## The strain along [001] under uniaxial stress at which Cu3Au (Cu3Au type) reaches a target mean nearest-neighbour distance

This entry records a search for the strain along [001] under uniaxial stress that brings the mean nearest-neighbour distance of Cu3Au (Cu3Au type) to 2.606 Å, with a tolerance of 0.001 Å. Each run uses PBEsol in VASP. Runs can be carried out at 0, +1, +2 and +3 %, and nowhere in between.

The search begins at 0 %, which gives 2.626 Å. A value above the target from the first run, taken at an end of the range, leaves only one direction open. Next in that direction is +1 %, with a result of 2.615 Å. On a linear estimate from the two latest runs, the target lies near +1.8 %. The nearest setting is +2 %, giving 2.606 Å. The run at +2 % gives 2.606 Å, which meets the target of 2.606 Å. This took three runs in all.